**Adjustment of the entropy at 298 K of ZnO (rock salt) by variation of pressure**

At which pressure does ZnO (rock salt) attain an entropy at 298 K of 21.9 J/(K·mol of atoms), within 0.1 J/(K·mol of atoms)? The question was addressed by a series of PET-OMAD-S calculations in UPET. Calculations are available only at 0, 3, 6 and 12 GPa.

The search was started at 3 GPa, where a value of 23.5 J/(K·mol of atoms) was obtained. A value above the target was obtained, and one run alone gives no direction, so 12 GPa was tried next, with the result 21.9 J/(K·mol of atoms). This is within the tolerance of the target, and the search was ended after two runs.